The question is which biaxial strain in the (0001) plane brings the volume per atom of Ag3Sb (P-6m2) to 19.689 Å³, within 0.030 Å³. Calculations with PET-MAD-S 1.6 in UPET answer it. The available settings are -2, -1, 0, +1 and +2 %. No others can be run.

The search starts at 0 %. The result is 20.084 Å³. So far the result is too high. Since stretching a crystal usually gives it more volume, the next setting is -2 %. It gave 19.694 Å³. This is close enough to 19.689 Å³. The search is complete.